The mean nearest-neighbour distance of TiNbSiC (R3m) as a function of pressure: locating the target

We want the pressure at which the mean nearest-neighbour distance of TiNbSiC (R3m) comes to 2.2707 Å, give or take 0.0020 Å, and we are finding it with PBE in VASP. For now, the set of settings we can run is limited to 0, 2.5, 5 and 10 GPa.

First up is the run at 0 GPa, which gives 2.2901 Å. Our current value is too high, and pressure usually brings the atoms closer together. That tells us which side to search, so the next setting was 2.5 GPa, giving 2.2797 Å.

A straight line through the last two runs reaches the target at about 4.7 GPa. The nearest setting we can use is 5 GPa, which gives 2.2701 Å. This is close enough to the target of 2.2707 Å, and we stop after three runs.